The task is to find the strain along [0001] under uniaxial stress that gives Co3Ni3Pt (R3m) a density of 11.21 g/cm³. The result may differ from the target by 0.01 g/cm³. Each run uses EAM in LAMMPS. The only settings that can be computed are -2, -1, 0, +1 and +2 %.

The search starts at 0 %. The result is 11.26 g/cm³. The current value is too high. From physics, stretching a crystal usually lowers its density. The search therefore moves to +1 %. This run gives 11.21 g/cm³. The result lies within the tolerance. The search took two runs in total.